Adjusting biaxial strain in the (001) plane to reach a set density for Ti4VCN4 (Immm)

At which biaxial strain in the (001) plane does the density of Ti4VCN4 (Immm) come to 5.59 g/cm³, within 0.01 g/cm³? This is determined by calculations with PBEsol in Quantum ESPRESSO. The available settings are limited to -1.5, -1, -0.5 and 0 %, and no runs are possible in between.

Starting at -1 %, the result is 5.68 g/cm³. Status: the value is too high. It is known that stretching a crystal usually lowers its density. Setting -0.5 % lies on the side this indicates, and its result is 5.64 g/cm³.

A straight line through the last two runs reaches the target at about +0.12 %. The nearest available setting, 0 %, gives 5.60 g/cm³. This agrees with the target within tolerance, which ends the search.